# Finding the thickness of a film with (11-20) faces at which AlBPN (P3m1) reaches a given mean nearest-neighbour distance

Problem: find the thickness of a film with (11-20) faces for which the mean nearest-neighbour distance of AlBPN (P3m1) equals 1.6931 Å within a tolerance of 0.0020 Å. Calculations use r2SCAN in VASP. Consider only 4.7, 6.3, 7.9 and 9.5 Å, since runs at any other setting are not possible here.

The first run, at 7.9 Å, gives 1.7087 Å.

This is too high. One run does not show which direction lowers the value, so a second run is made at 6.3 Å. It gives 1.6929 Å. This lies within the tolerance, and the search ends.